Adjustment of shear strain between [100] and [010] to reach a set mean nearest-neighbour distance for CoNi3SiGe3 (Pm)

For CoNi3SiGe3 (Pm), the shear strain between [100] and [010] giving a mean nearest-neighbour distance of 2.3009 Å, to within 0.0002 Å, was sought through a series of calculations with PBEsol in VASP 6.6.1. At no setting other than 0, +2.25, +4.5 and +6.75 % was a run possible.

A first calculation at 0 % yielded 2.3014 Å. At the outermost setting, the first run had returned a value above the target. The search continued on the one remaining side with +4.5 %, which gave 2.2933 Å. Next came +2.25 %, between 0 % and +4.5 %, whose results lay on either side of the target. It gave 2.3009 Å. The result lay within the tolerance around the target of 2.3009 Å, so no further run was made.